Using PET-OMat-S in UPET, we go through 9 crystals that contain nitrogen one by one, looking for a density of 5.27 g/cm³ within 0.20 g/cm³. The table below lists the mean atomic mass of each candidate, which is already known.

```json
[
  {"candidate": "TiNbN2", "structure": "I4_1/amd", "mean atomic mass (u)": 42},
  {"candidate": "CuSeCN", "structure": "R3m", "mean atomic mass (u)": 42},
  {"candidate": "TiVWN3", "structure": "Imm2", "mean atomic mass (u)": 54},
  {"candidate": "Zr3SiGe2N8", "structure": "Pm", "mean atomic mass (u)": 40},
  {"candidate": "Ti3Si3N8", "structure": "R3", "mean atomic mass (u)": 24},
  {"candidate": "Al3InN4", "structure": "P6_3mc", "mean atomic mass (u)": 31},
  {"candidate": "InN", "structure": "wurtzite", "mean atomic mass (u)": 64},
  {"candidate": "Hf2TiVN4", "structure": "P4mm", "mean atomic mass (u)": 64},
  {"candidate": "Y3Sc4GaN8", "structure": "Pm", "mean atomic mass (u)": 39}
]
```

Among crystals that contain nitrogen, a higher mean atomic mass has mostly gone with a higher density in earlier results. We use that to guide the choice. The search begins with Ti3Si3N8. Its density is 3.57 g/cm³. Below the target. Al3InN4 has a higher mean atomic mass, 31 u, and gives 4.42 g/cm³. A straight line through the last two results puts the target at a mean atomic mass of about 38 u. Of the candidates left, Y3Sc4GaN8 comes nearest (39 u), and it gives 5.15 g/cm³. This crystal meets the requirement, which finishes the search after three runs.